# Finding the pressure that gives HfO2 (rutile) the wanted minimum direct gap

For HfO2 (rutile), we search for the pressure that gives a minimum direct gap of 6.99 eV, with a tolerance of 0.01 eV. The calculations use GLLB-SC in GPAW. All structures used here were first relaxed with PBE. The settings we are able to run are 0, 3, 6 and 12 GPa, and no others.

The first run, at 0 GPa, gives 6.89 eV. The first run, at the outermost setting, gave a value that is too low. With that, the search can only move in one direction. Next comes 3 GPa, with a result of 6.94 eV. The linear estimate from the last two runs is about 6.0 GPa. At 6 GPa, the nearest available setting, we get 6.99 eV. That is close enough to 6.99 eV, and the search ends after three runs.